At which biaxial strain in the (100) plane does the band gap of BaCu2O2 (I4_1/amd) come to 1.19 eV, within 0.02 eV? This was determined from PW91 calculations performed in VASP. The geometries were taken from earlier relaxations performed with r2SCAN. Runs are available at -4.5, -3, -1.5 and 0 % and at no other settings.

An initial calculation at 0 % returned 1.43 eV. An extreme setting was used for the first run, and its value exceeded the target. The remaining candidates therefore all lay to one side of it. Moving to -1.5 % gave 1.31 eV. The last two results, joined by a straight line, point to about -3.0 %. A calculation at the nearest available setting, -3 %, gave 1.20 eV. With this value inside the tolerance, the search was concluded.